# Finding a target volume per atom for Zr3HfC3N (R3m) by varying the biaxial strain in the (0001) plane

Using r2SCAN in VASP 6.6.1, we calculate the volume per atom of Zr3HfC3N (R3m) at several settings of the biaxial strain in the (0001) plane, looking for the one that gives 12.85 Å³ within 0.02 Å³. Runs are available at 0, +0.8, +1.6 and +2.4 % and at no other settings.

Starting at 0 %, the calculation returns 12.69 Å³. It helps to recall that stretching a crystal usually gives it more volume. With the value too low, this points us toward +1.6 %, which gives 12.99 Å³. A linear estimate from the last two runs points to about +0.85 %. The nearest setting available is +0.8 %, and there the result is 12.84 Å³. This is within the tolerance of the target, so the search ends here after three runs.